A screen of crystals of space group R-3c by Debye temperature

The search covers 12 crystals of space group R-3c, looking for a Debye temperature of 241 K with a tolerance of 20 K. Each candidate is calculated separately with MACE-MPA-0 in MACE 0.3.16.

Earlier calculations provide the volume per atom of all candidates, as summarized below.

```
candidate  volume per atom (Å³)
Al2O3                       8.7
CuBiO3                     14.3
VBO3                        9.4
Zr3C                       18.9
ZrHgS3                     23.4
TlBO3                      12.1
AlInSe3                    23.5
TaCuO3                     11.4
CdGeO3                     10.8
AlInS3                     19.7
AlInO3                     10.3
LiBiO3                     12.5
```

Earlier results for crystals of space group R-3c show that those with a larger volume per atom mostly have a lower Debye temperature, and this guides the choice of candidates.

The search opens with AlInO3, at 440 K.

A value that is too high calls for a larger volume per atom, so CuBiO3, whose volume per atom is 14.3 Å³, is calculated next, giving 292 K.

This is too high, so a crystal with a larger volume per atom is next: Zr3C, with 18.9 Å³. It gives 327 K.

Against the rule of thumb, the value for Zr3C is further from the target than before. The volume per atom is therefore not all that counts, and further candidates follow. Since the result exceeds the target, the next choice is AlInS3, whose volume per atom of 19.7 Å³ is larger. It yields 304 K.

The value is too high, which points to a larger volume per atom. The next candidate, ZrHgS3 at 23.4 Å³, gives 249 K.

This crystal is the one sought, which ends the search after five runs.